# Strain along [001] under uniaxial stress as a control of the volume per atom in LaLuAl2O6 (I-42m)

We determine the strain along [001] under uniaxial stress at which the volume per atom of LaLuAl2O6 (I-42m) reaches 10.677 Å³, within 0.007 Å³, using PBE calculations in VASP. Calculations are available only at 0, +1.2, +2.4 and +3.6 %.

Starting at 0 %, we obtain 10.593 Å³.

The value so far is too low. Since stretching a crystal usually gives it more volume, the next run used +2.4 %, which gave 10.677 Å³.

With this, the search for 10.677 Å³ is complete after two runs.